Matching a target net spin moment per atom within a set of crystals of the NiAs type

We search 10 crystals of the NiAs type for one with a net spin moment per atom of 0.430 μB to within 0.060 μB, running PBE calculations in the unnamed code one candidate at a time. Earlier work has given us the mean nearest-neighbour distance for all candidates, shown in the following table.

| candidate | mean nearest-neighbour distance (Å) |
|---|---|
| MnO | 2.22 |
| CoO | 2.11 |
| FeSe | 2.57 |
| CoSn | 2.55 |
| CrSb | 2.74 |
| NiO | 2.10 |
| MnSb | 2.75 |
| MnSe | 2.67 |
| TiCu | 2.48 |
| MnAs | 2.52 |

In earlier results for crystals of the NiAs type, mean nearest-neighbour distance and net spin moment per atom mostly rise together: a larger mean nearest-neighbour distance tends to mean a larger net spin moment per atom.

1. The first candidate is MnAs, with a net spin moment per atom of 1.449 μB.
2. That is too high, so the next candidate should have a smaller mean nearest-neighbour distance: CoO, with 2.11 Å. It gives 0.000 μB.
3. The last two results, joined by a straight line, call for a mean nearest-neighbour distance of about 2.23 Å. We take MnO, the nearest remaining match at 2.22 Å, and get 0.000 μB.
4. Too low. We move to TiCu, whose mean nearest-neighbour distance is larger at 2.48 Å, and get 0.429 μB.

This crystal is the one we were looking for, and the search stops here.